Among 10 crystals that contain magnesium, one with an entropy at 298 K of 30 J/(K·mol of atoms), within 1 J/(K·mol of atoms), is sought. Candidates are calculated one at a time with PET-OMAD-S in UPET 0.3.1. From earlier calculations, the volume per atom of every candidate is already known.

```
candidate,structure,volume per atom (Å³)
Mg3CdAg4,Im-3m,17.759
MgPdBi,half-Heusler,22.025
Mg3CdO4,Pm-3m,10.620
LiMgPdSn,F-43m,16.579
MgCu2,cubic Laves,13.893
LiMg7,P-6m2,21.942
Mg3Sb2,C2/m,25.700
Ca2MgPd2,Immm,22.042
LiMgRhSn,F-43m,15.919
MgAgSn,half-Heusler,22.299
```

Within crystals that contain magnesium, volume per atom and entropy at 298 K mostly rise together in earlier results, with a larger volume per atom giving a higher entropy at 298 K. This guides which candidate comes next. First up is MgAgSn, with a result of 40 J/(K·mol of atoms). Since the value is too high, LiMgRhSn follows, with its smaller volume per atom of 15.919 Å³. The result is 30 J/(K·mol of atoms). Its result matches the target of 30 J/(K·mol of atoms) within the tolerance, and the search stops after two runs.